Searching crystals of space group Immm for a target formation energy

We want a crystal with a formation energy of −0.5068 eV/atom, give or take 0.0900 eV/atom, from a set of 12 crystals of space group Immm. Each candidate gets its own PBE calculation in the unnamed code.

For reference, the table below gives the volume per atom of the candidates, taken from earlier calculations.

\begin{tabular}{lr}
\hline
candidate & volume per atom (Å³) \\
\hline
TiNb2VO8 & 11.258 \\
TiSn3O8 & 12.108 \\
Co2RuSi6 & 13.589 \\
TiVW2O8 & 10.943 \\
Ni4IrSi10 & 13.828 \\
Zr2HfO6 & 11.118 \\
GeSnO4 & 11.179 \\
Co2PtSi6 & 13.939 \\
ZrCr2N3 & 10.099 \\
Co2NiSi6 & 12.933 \\
V3WSi8 & 13.066 \\
YAl2N3 & 10.806 \\
\hline
\end{tabular}

The choice is guided by earlier results for crystals of space group Immm. There, crystals with a larger volume per atom mostly had a higher formation energy.

First up is YAl2N3, with a formation energy of −1.1028 eV/atom. Since the result is too low, we turn to TiNb2VO8, which has a larger volume per atom (11.258 Å³). It gives −2.6314 eV/atom. The rule of thumb fails for TiNb2VO8, whose result moved away from the target. The volume per atom is clearly not the whole story. Since the result is too low, we turn to Co2PtSi6, which has a larger volume per atom (13.939 Å³). It gives −0.4648 eV/atom. This is the crystal we were looking for, so the search stops here.